Using r2SCAN in the unnamed code, I searched for the share of As replaced by P that brings the volume per atom of InAs (zinc blende) to 26.841 Å³, within 0.100 Å³. Runs can be done at 0, 25, 50, 75 and 100 % and at no other setting.

My first run was at 25 %. It gave 27.771 Å³. The value is too high, and one run alone does not show the direction. A second run at 50 % gave 27.082 Å³. Since the last step helped but fell short, I moved on to 75 %, which gave 26.415 Å³. No setting met the tolerance. The target of 26.841 Å³ lies between the results for 50 % and 75 %, which are neighbouring settings, but neither result is close enough. The closer of the two is 50 %, at 27.082 Å³. A straight line between the two results reaches the target at about 59 %.